**CuCl2 (C2/m): number of layers for a specified band gap**

The number of layers that brings the band gap of CuCl2 (C2/m) to 0.93 eV ± 0.01 eV is sought, using PBE+D3 in CP2K. Geometries come from an earlier relaxation with PBE+D3(BJ). Calculations can be set up at 1, 2, 3 and 4 layers and at no other settings.

Starting at 1 layer gives 1.04 eV.

The first run already used a setting at the end of the range, and its value came out too high. That leaves only the settings on one side of it, so the next run uses 3 layers. It gives 0.93 eV. This is close enough to 0.93 eV. The search is complete.